Calculations with PBEsol in Quantum ESPRESSO are used to find the pressure at which the density of ZrTi2TaSi4 (Pmmm) equals 6.779 g/cm³ to within 0.020 g/cm³. Only the settings 0, 2, 4, 6 and 8 GPa were available for the runs.

The first run, at 0 GPa, gives 6.508 g/cm³.

It is known that pressure raises the density. With the present value too low, the next run therefore uses 2 GPa, which yields 6.598 g/cm³.

Linear estimation from the last two runs gives about 6.0 GPa. Of the available settings, 6 GPa lies nearest, and it yields 6.768 g/cm³.

The tolerance is satisfied at this point, which concludes the search.